## Finding the pressure that gives Hf3Nb3C4 (P3m1) a chosen density of states near the Fermi level

The goal is to find the pressure that gives Hf3Nb3C4 (P3m1) a density of states near the Fermi level of 0.60 states/eV per atom, within 0.01 states/eV per atom. Calculations with LDA in GPAW 26.7.0 are used for this. A relaxation with r2SCAN was done first. The calculations here use the resulting structures. Runs are possible only at the following settings: 0, 4, 8, 12 and 16 GPa.

The search begins at 0 GPa. Here the result is 0.63 states/eV per atom.

A value above the target at the end of the range leaves only one direction open. The run with 8 GPa comes next and gives 0.57 states/eV per atom.

I drew a straight line through the last two results. It meets the target at about 4.0 GPa. The nearest setting is 4 GPa, which gives 0.60 states/eV per atom.

This is within the tolerance. The search is complete.